The aim is to find the pressure at which the lattice parameter a of Nb4CN3 (Pmm2) reaches 2.9791 Å, within 0.0020 Å. This is determined by calculations with PET-OMat-S in UPET. No settings other than 0, 3, 6, 9 and 12 GPa are accessible to calculation.

The search begins at 12 GPa, where the result is 2.9589 Å.

At this stage the result was too low. It is known that pressure usually shortens the lattice parameters. Accordingly, the search moved to 6 GPa, where the calculated value was 2.9779 Å. This result lies within the tolerance, and the search ended.